## Selecting one of the crystals with the rutile structure that contain oxygen by its mean nearest-neighbour distance

We search 16 crystals with the rutile structure that contain oxygen for a mean nearest-neighbour distance of 2.209 Å, within 0.010 Å. Each candidate is calculated in turn with MACE-MPA-0 in MACE. For each candidate, the mean atomic mass is known in advance. The values are:

```
candidate,mean atomic mass (u)
HfO2,70.2
PbO2,79.7
CuO2,31.8
PdO2,46.1
AuO2,76.3
VO2,27.6
ZrO2,41.1
RhO2,45.0
RuO2,44.4
TeO2,53.2
GeO2,34.9
TiO2,26.6
SbO2,51.3
TaO2,71.0
IrO2,74.7
PtO2,75.7
```

The choice is guided by earlier results for crystals with the rutile structure that contain oxygen. In these, the mean nearest-neighbour distance is mostly larger where the mean atomic mass is higher. PdO2 is calculated first. The mean nearest-neighbour distance is 2.011 Å. To bring the value up, a crystal with a higher mean atomic mass is chosen. This is PbO2 (79.7 u), which gives 2.203 Å. This is the crystal sought. The search ends after two runs.